Which of 13 crystals of space group Pm has a mean nearest-neighbour distance of 2.9072 Å, to within 0.0300 Å? To answer this, the mean nearest-neighbour distance is calculated for one candidate at a time, with PBEsol in VASP 6.6.1.

For each candidate we already know the mean atomic mass, as listed below.

```
candidate     mean atomic mass (u)
Mg2ZnCdTe2O2                  64.2
TaNbVCN2                      60.8
Ta4Te5Se                     144.1
Ta2NbPO2                      86.3
Co2PdIrSi4                    66.1
Y2Sc3In3N8                    48.1
ZnCd3Se2S2                    78.1
NiPt3Si2Ge2                  105.7
CoAg4PdSn2                   104.3
Al2Ga4As3P3                   54.2
Ga5In3N8                      50.3
Mg2In2HgPb                   114.3
Cd2Pb6Se5S3                  122.4
```

Since earlier results for crystals of space group Pm show the mean nearest-neighbour distance mostly to be larger when the mean atomic mass is higher, the candidates are chosen with this in mind. The first candidate is Al2Ga4As3P3, whose mean nearest-neighbour distance comes out as 2.3808 Å. That is too low, so the next candidate is a crystal with a higher mean atomic mass: CoAg4PdSn2, whose mean atomic mass is 104.3 u. It gives 2.7769 Å. The last two results, taken on a straight line, point to a mean atomic mass of about 120.8 u. We therefore take Cd2Pb6Se5S3, whose mean atomic mass of 122.4 u is nearest, and obtain 2.9108 Å. This crystal meets the requirement, and the search is complete.